Which of 12 crystals of space group Pca2_1 comes to a minimum optical phonon frequency of 69 cm⁻¹, within 3 cm⁻¹, was determined through successive MACE-MPA-0 calculations in MACE, one candidate per run. The mean nearest-neighbour distance of each candidate is known from earlier calculations and is listed in the following table.

| candidate | mean nearest-neighbour distance (Å) |
|---|---|
| HfS2 | 2.5030 |
| TiS2 | 2.4012 |
| CuSnO3 | 2.0351 |
| HfO2 | 2.0753 |
| LiGeNO | 1.8306 |
| HfSe2 | 2.6465 |
| CdSnO3 | 2.1168 |
| ZnAlNO | 1.8853 |
| TiNbO4 | 1.9628 |
| LiSnNO | 1.9947 |
| PdPtTe4 | 2.7602 |
| NiAsP | 2.2957 |

Among crystals of space group Pca2_1, a larger mean nearest-neighbour distance has in earlier results mostly gone with a lower minimum optical phonon frequency, which served as a guide in choosing the next candidate.

Starting with LiGeNO, the calculation gives a minimum optical phonon frequency of 144 cm⁻¹.

This is too high, so a crystal with a larger mean nearest-neighbour distance is taken next: HfS2, with a mean nearest-neighbour distance of 2.5030 Å. It gives 53 cm⁻¹.

Drawing a straight line through the last two points suggests a mean nearest-neighbour distance of roughly 2.3848 Å, and TiS2, at 2.4012 Å, is the closest candidate left. Its value is 99 cm⁻¹.

The search ended without a match. Taken together, the results and the rule that guided the search place the sought crystal at a mean nearest-neighbour distance between 2.4012 Å and 2.5030 Å, yet none of the remaining candidates falls within that interval. The closest value obtained was that of HfS2, at 53 cm⁻¹.